Using PBEsol in VASP 6.6.1, I look for the biaxial strain in the (111) plane at which CsPbCl3 (cubic perovskite) reaches a density of 4.210 g/cm³, within 0.004 g/cm³. I can run calculations only at the following settings: -1.6, -0.8, 0, +0.8 and +1.6 %.

I start at 0 % and obtain 4.192 g/cm³. Result so far: too low. It is known that stretching a crystal usually lowers its density, which points to -1.6 %. That run gives 4.233 g/cm³. Drawing a straight line through the last two results puts the target near -0.70 %. At -0.8 %, the nearest setting, I obtain 4.212 g/cm³. The value is close enough to 4.210 g/cm³, so I end the search after three runs.

Below are the runs described above, listed from first to last.

```
strain (%)	density (g/cm³)
0	4.192
-1.6	4.233
-0.8	4.212
```